### Finding the biaxial strain in the (100) plane at which Sc4InN5 (I4/m) reaches a target density

We want the biaxial strain in the (100) plane at which Sc4InN5 (I4/m) has a density of 5.314 g/cm³. A tolerance of 0.009 g/cm³ is allowed. The runs use PET-OMat-S+D3(BJ) in UPET 0.3.1. The setting is limited to a fixed set. It can take -2.4, -1.6, -0.8 and 0 %, and nothing in between.

The first run is at 0 %. It gives 5.258 g/cm³.

So far the value is too low. Physics helps here: stretching a crystal usually lowers its density. The next run therefore uses -0.8 % and gives 5.317 g/cm³. That is close enough to 5.314 g/cm³. We stop here.